# Band gap of SiO2 (P4_32_12) as a function of shear strain between [001] and [100]

SiO2 (P4_32_12): the shear strain between [001] and [100] that gives a band gap of 6.354 eV within 0.008 eV is sought. Each run uses PBE+D3(BJ) in PySCF 2.15.1. These calculations start from structures relaxed with LDA. The grid of settings is fixed at 0, +2.25, +4.5 and +6.75 %, so every run has to use one of these.

The starting run, at +6.75 %, yields 6.217 eV.

Run one sat at the edge of the available settings and came out too low. With one side left to search, +2.25 % is next. Result: 6.352 eV. This is within tolerance of the target, so the search ends.